# Tuning the mean nearest-neighbour distance of LaTaO4 (Cmc2_1) by biaxial strain in the (001) plane

Using WC in SIESTA, I searched for the biaxial strain in the (001) plane at which LaTaO4 (Cmc2_1) has a mean nearest-neighbour distance of 2.037 Å, within 0.001 Å. My runs can be set up at 0, +1.2, +2.4 and +3.6 % and nowhere else.

My first run was at 0 %, and the result is 2.017 Å. So far the value is too low. Since stretching a crystal usually moves its atoms apart, I moved to +1.2 %, which gives 2.025 Å.

Not yet far enough, though in the right direction. At +3.6 % the result is 2.037 Å. With this result the search is finished, after three runs in total.